Question: which of the 16 crystals that contain yttrium has a band gap of 2.36 eV, within 0.20 eV? I calculate the band gap with PBE in Quantum ESPRESSO 7.5, one candidate at a time. I collect the mean nearest-neighbour distance of each candidate from earlier calculations in the table below.

```
candidate           structure  mean nearest-neighbour distance (Å)
Y2ScInN4                 C2/m                               2.3429
YMnBi2                 I4/mmm                               3.0402
Y2ScGaN4                   Cm                               2.1919
Y6WO12                    R-3                               2.1038
YAlO3                    Imma                               1.9755
Na2YAuF6                Fm-3m                               2.4075
YBi2                     Cmce                               3.1561
YScO3        cubic perovskite                               2.1717
YTaO4                    P2/c                               1.9904
YBi                 rock salt                               3.1631
Na2YAuCl6               Fm-3m                               2.8584
K2YAuCl6                Fm-3m                               2.8685
Y2AlGa2InN6                P1                               2.0085
YAu                 CsCl type                               3.1204
YSc6N7                   R-3m                               2.2784
YZnPb                    Imma                               2.9961
```

Earlier results for crystals that contain yttrium show that those with a larger mean nearest-neighbour distance mostly have a smaller band gap. I use this to choose the next candidate.

The first crystal I calculate is YBi2, with a band gap of 0.00 eV.

That is below the target. I move to a smaller mean nearest-neighbour distance and take Na2YAuF6 (2.4075 Å), which gives 0.79 eV.

Too low. I switch to a smaller mean nearest-neighbour distance, choosing YAlO3 at 1.9755 Å: 4.42 eV.

A straight line through the last two results puts the target at a mean nearest-neighbour distance of about 2.2207 Å. Of the candidates left, Y2ScGaN4 is nearest (2.1919 Å), and it gives 0.84 eV.

Linear estimate: a mean nearest-neighbour distance of about 2.1000 Å. Among the remaining crystals Y6WO12 comes closest at 2.1038 Å. It gives 3.14 eV.

Taking the last two results as a straight line, the target lies at a mean nearest-neighbour distance near 2.1337 Å, so I calculate YScO3 (2.1717 Å) next: 2.39 eV.

It matches 2.36 eV within the tolerance, so this is the crystal I wanted.